## Finding the biaxial strain in the (001) plane at which CoNi2PtSi4 (P2_1/m) reaches a chosen strain normal to the plane

Using VASP with PBE, several runs were made to find the biaxial strain in the (001) plane at which CoNi2PtSi4 (P2_1/m) has a strain normal to the plane of 0.7 %, allowing a difference of 0.1 %. No settings other than -1.6, -0.8, +0.8 and +1.6 % can be used in the calculations.

At +0.8 %, the first calculation gives −0.7 %.

At this stage the value is too low. Since a crystal that is stretched in a plane usually gets thinner across it, the search moved to −0.8 %, and the calculation there gave 0.7 %. This result is close enough to the target of 0.7 %, and the search stops after two runs.